# Finding the biaxial strain in the (0001) plane that gives Al2O3 (R-3c) a chosen density

The aim is to find the biaxial strain in the (0001) plane giving Al2O3 (R-3c) a density of 4.054 g/cm³, accurate to 0.010 g/cm³. Each run is an optB88-vdW calculation in SIESTA. The set of possible runs is fixed: -3.6, -2.4, -1.2 and 0 %.

At 0 %, the first value obtained is 3.828 g/cm³.

As stretching a crystal usually lowers its density, and the result so far is too low, -1.2 % is tried next. It yields 3.899 g/cm³.

From a straight line through the last two runs, the target should lie near -3.8 %. A run at -3.6 %, the nearest setting on offer, gives 4.050 g/cm³.

That is within the tolerance, and the search is complete.

For reference, all runs are set out here in chronological order.

| strain (%) | density (g/cm³) |
|---|---|
| 0 | 3.828 |
| -1.2 | 3.899 |
| -3.6 | 4.050 |